**Looking through crystals that contain nitrogen for a target formation energy**

Here is how I searched the 15 crystals that contain nitrogen for one with a formation energy of 0.655 eV/atom, to within 0.060 eV/atom. Each formation energy was calculated separately with rev-vdW-DF2 in VASP 6.6.1.

For each candidate, the volume per atom is known from earlier calculations. Here they are:

| candidate | structure | volume per atom (Å³) |
|---|---|---|
| Ga3In2As2N3 | R3m | 17.14 |
| GaB2N3 | P-6m2 | 10.93 |
| AlGa3Sb2N2 | Cm | 18.75 |
| Ta2VN3 | R32 | 10.15 |
| B4AsN3 | P-6m2 | 11.37 |
| Ga3In2BN6 | P-6 | 15.75 |
| Ga2InBN4 | P3m1 | 10.52 |
| AuBIN | P3m1 | 18.76 |
| Ga3B3As2N4 | P-6m2 | 16.07 |
| AlB3Sb2N2 | Pmm2 | 15.04 |
| AlSbPN | P3m1 | 19.47 |
| Al2B4P3N3 | Amm2 | 13.90 |
| Al3GaB2N6 | Cm | 11.18 |
| B6AsN5 | P-62m | 10.29 |
| AlGa2BN4 | P3m1 | 9.25 |

In earlier results for crystals that contain nitrogen, the ones with a larger volume per atom mostly have a higher formation energy too, so I picked candidates with that in mind.

1. To begin with I took B4AsN3, which gave 0.181 eV/atom.
2. That is too low, so next I took a crystal with a larger volume per atom: Al2B4P3N3, whose volume per atom is 13.90 Å³. It gave -0.339 eV/atom.
3. The rule of thumb failed for Al2B4P3N3, whose result lay further from the target, so the volume per atom alone does not settle it. The search continued from that point. Since the result was below the target, I moved to AuBIN, with a larger volume per atom of 18.76 Å³, and got 0.676 eV/atom.

This is therefore the crystal the search was meant to find, reached after three runs.